Crystals that contain selenium: locating a crystal with a chosen band gap

Target: a band gap of 1.94 eV, within 0.07 eV. Candidates: 10 crystals that contain selenium. Method: PW91 in FLEUR MaX-R8.1, one candidate per run. All geometries had been optimized with PBEsol before this work. We already know the mean atomic mass of all candidates. The table shows it.

```json
[
  {"candidate": "MgZnSeS", "structure": "R3m", "mean atomic mass (u)": 50},
  {"candidate": "ZnSe", "structure": "wurtzite", "mean atomic mass (u)": 72},
  {"candidate": "CaSn3Se2S2", "structure": "P4/mmm", "mean atomic mass (u)": 77},
  {"candidate": "CdSe", "structure": "wurtzite", "mean atomic mass (u)": 96},
  {"candidate": "Eu4SeS3", "structure": "Pm-3m", "mean atomic mass (u)": 98},
  {"candidate": "Sn2TeSe", "structure": "P4/mmm", "mean atomic mass (u)": 111},
  {"candidate": "NbCu3Se3S", "structure": "R3m", "mean atomic mass (u)": 69},
  {"candidate": "Ba3SeO2", "structure": "I4/mmm", "mean atomic mass (u)": 87},
  {"candidate": "ZnCu2SnSe3S", "structure": "Cm", "mean atomic mass (u)": 73},
  {"candidate": "NaSbSe2", "structure": "R-3m", "mean atomic mass (u)": 76}
]
```

Earlier results for crystals that contain selenium show that a higher mean atomic mass mostly goes with a smaller band gap. This guides the choice.

A first calculation, for ZnSe, gives 1.36 eV. Since the value is too low, we try MgZnSeS. Its mean atomic mass of 50 u is lower. The result is 1.96 eV. The tolerance is met. The search is complete after two runs.